Controlling the in-plane stress of ZrHf3O8 (Pmm2) through the biaxial strain in the (100) plane

A search was made for the biaxial strain in the (100) plane at which the in-plane stress of ZrHf3O8 (Pmm2) equals 3.39 GPa to within 0.40 GPa, using PET-MAD-S 1.6 as implemented in UPET 0.3.1. Only the settings -1.6, -0.8, +0.8 and +1.6 % can be examined, as the runs are restricted to these values.

The value obtained at +0.8 %, the starting point, is 2.43 GPa.

It is known that more stretching needs more tensile stress. As the result so far was too low, the search continued with +1.6 %, yielding 4.52 GPa. Between +0.8 % and +1.6 %, two adjacent settings among those available, the result passes through the target of 3.39 GPa without either one falling within the tolerance. Of these, +0.8 % is closer, at 2.43 GPa, and linear interpolation suggests the target would be met at about +1.17 %.